At what share of In replaced by Al does In (I4/mmm) reach a density of 4.33 g/cm³, within 0.20 g/cm³? To find out, I run calculations with PBE in Quantum ESPRESSO. The calculations can be set up at 0, 25, 50, 75 and 100 %, and at no other settings.

At 50 % the result is 5.29 g/cm³. The result lies above the target, and the direction is not yet known. A run at 0 % gives 6.94 g/cm³.

A straight line through the last two runs reaches the target at about 79 %. The nearest available setting is 75 %, which gives 4.23 g/cm³. The run at 75 %, with 4.23 g/cm³, meets the target. Three runs were needed.